## Mg2Zn3CdO6 (Cm): the strain along [010] under uniaxial stress that gives the wanted volume per atom

At which strain along [010] under uniaxial stress does the volume per atom of Mg2Zn3CdO6 (Cm) come to 12.610 Å³, within 0.010 Å³? This is determined with PBEsol in VASP 6.6.1. Calculations are available for -3, -1.5, 0, +1.5 and +3 % only.

The search is started at 0 %, which gives 12.524 Å³. So far the value is too low. +1.5 % is tried next, since stretching a crystal usually gives it more volume. It gives 12.571 Å³.

The target is estimated at about +2.7 % by a straight line through the last two points. A run at +3 %, the nearest available setting, gives 12.607 Å³. This is within the tolerance, and the search is ended.